I looked for a crystal among 9 crystals of space group I4/mmm with an effective electron mass of 0.362 mₑ within 0.020 mₑ, calculating one candidate at a time with PBEsol in VASP. Earlier calculations already give the minimum direct gap of every candidate. They are listed below.

```
candidate	minimum direct gap (eV)
K3IBr2	3.942
BaAg2S2	1.042
Y2TeO2	2.223
Cs2Pb2BrCl5	1.675
K2MgH2F2	4.659
Zr2Pb3O7	2.015
Na2HgS2	1.826
Ba8P4H2O	0.553
Li2Nb2PbO7	2.173
```

Earlier results for crystals of space group I4/mmm point to a rule that holds for most of them: a larger minimum direct gap goes with a larger effective electron mass. The candidates were picked on that basis.

1. First candidate: Li2Nb2PbO7, giving 0.433 mₑ.
2. Too high. I moved to a smaller minimum direct gap with Zr2Pb3O7 (2.015 eV), which gives 0.401 mₑ.
3. Since the value is too high, the next choice is Na2HgS2, whose minimum direct gap is smaller at 1.826 eV. The result is 0.346 mₑ.

So this crystal is the one that was wanted, and no further candidates need to be checked.